CuRu (R-3m) and share of Cu replaced by Ag: a step-by-step search for a wanted lattice parameter a

Here we search for the share of Cu replaced by Ag that brings the lattice parameter a of CuRu (R-3m) to 2.628 Å, to within 0.005 Å. Each trial is a calculation with PET-OMAD-S in UPET 0.3.1. Only 0, 25, 50, 75 and 100 % are available as settings for the runs, and any answer must be chosen from among them.

Our first calculation, at 50 %, yields 2.638 Å.

This is too high, but from a single run we cannot yet tell which way to go, so we make a second run at 100 %. It gives 2.705 Å.

Moving that way took us further from the target, so we try 0 % on the other side instead and get 2.605 Å.

Using a straight line through the last two points, we estimate that the target lies at about 23 %. The run at 25 %, the nearest available setting, yields 2.625 Å.

The result lies within the tolerance, which means the search is finished. Reaching 2.628 Å took four runs.